**Searching crystals with the rock-salt structure for a crystal with a wanted elastic constant C44**

Among 8 crystals with the rock-salt structure, we look for an elastic constant C44 of 134.5 GPa, allowing 5.0 GPa. Candidates are calculated one after another with r2SCAN+rVV10 in VASP. From earlier calculations, the candidates have the following values of mean nearest-neighbour distance.

| candidate | mean nearest-neighbour distance (Å) |
|---|---|
| ZrC | 2.353 |
| EuTe | 3.247 |
| YN | 2.443 |
| CdS | 2.720 |
| LiCl | 2.537 |
| PbS | 2.966 |
| ZrAs | 2.724 |
| CsH | 3.152 |

In earlier results for crystals with the rock-salt structure, candidates with a larger mean nearest-neighbour distance were mostly those with a lower elastic constant C44. This informs which one we try next.

1. Starting with CsH, we obtain an elastic constant C44 of 4.2 GPa.
2. The result is below the target. Next is ZrC, with a smaller mean nearest-neighbour distance of 2.353 Å, giving 165.8 GPa.
3. The last two results point, on a straight line, to a mean nearest-neighbour distance of about 2.508 Å. The nearest remaining crystal is LiCl, with 2.537 Å, giving 28.3 GPa.
4. Fitting a straight line to the last two results gives a mean nearest-neighbour distance near 2.395 Å. Running YN, at 2.443 Å, yields 131.5 GPa.

That matches the target of 134.5 GPa, so this is the crystal sought.